The question is which of 9 crystals of space group R-3 has an elastic constant C44 of 53.7 GPa, within 5.0 GPa. I calculate the elastic constant C44 with EAM in LAMMPS, one candidate at a time. From earlier calculations, the candidates have the following values of mean nearest-neighbour distance.

```
candidate  mean nearest-neighbour distance (Å)
ZrTiTa12                                 2.834
TiTa6                                    2.835
Ta3Ni4                                   2.482
TaW6                                     2.729
WMo6                                     2.727
W6Mo                                     2.735
Ag6Au                                    2.859
TaAl10Cu                                 2.821
Al6Ag                                    2.849
```

Among crystals of space group R-3, a larger mean nearest-neighbour distance mostly goes with a lower elastic constant C44, according to earlier results. That guides which candidate I try.

I start with Ag6Au, which gives 27.5 GPa.

The value is too low. Next is ZrTiTa12, with a smaller mean nearest-neighbour distance of 2.834 Å, and it gives 55.7 GPa.

This lies within the tolerance, so the search ends with this crystal after two runs.